### Selecting from crystals that contain niobium by formation energy

The question is which of 10 crystals that contain niobium has a formation energy of -1.4658 eV/atom, within 0.0300 eV/atom. The formation energy is calculated for one candidate at a time with r2SCAN in GPAW.

The following table lists the candidates with their previously known mean atomic mass.

| candidate | structure | mean atomic mass (u) |
|---|---|---|
| Nb2AlC | P6_3/mmc | 56.2 |
| ZrNb2N3 | P-3m1 | 53.2 |
| Ta3Nb4W2Mo | Amm2 | 137.8 |
| Nb2AlCN2 | I4mm | 42.1 |
| Ta2Nb2RuMoN6 | P-6 | 69.1 |
| Nb8C5 | R-3m | 61.8 |
| RbNbBr3 | P6_3/mmc | 83.6 |
| Ta2Nb4C3 | C2/m | 85.5 |
| YNbN2 | P3m1 | 52.5 |
| K2NbSbO6 | Pmm2 | 38.9 |

The choice of the next candidate is guided by earlier results for crystals that contain niobium, in which a higher mean atomic mass is mostly accompanied by a higher formation energy.

The first candidate is Ta2Nb2RuMoN6, with a calculated formation energy of -0.7143 eV/atom. As the value is too high, a candidate with a lower mean atomic mass is selected, namely K2NbSbO6, with 38.9 u. Its result is -2.2760 eV/atom. The straight line defined by the two most recent results reaches the target at a mean atomic mass near 54.6 u. Accordingly, ZrNb2N3 is calculated next, its mean atomic mass of 53.2 u being the closest among those left. The result is -1.3979 eV/atom. A straight line through the last two results puts the target at a mean atomic mass of about 52.1 u. Of the remaining candidates, YNbN2 comes closest (52.5 u), and it gives -1.4460 eV/atom. The result matches the target of -1.4658 eV/atom within the tolerance, so this crystal is the one sought, found after four runs.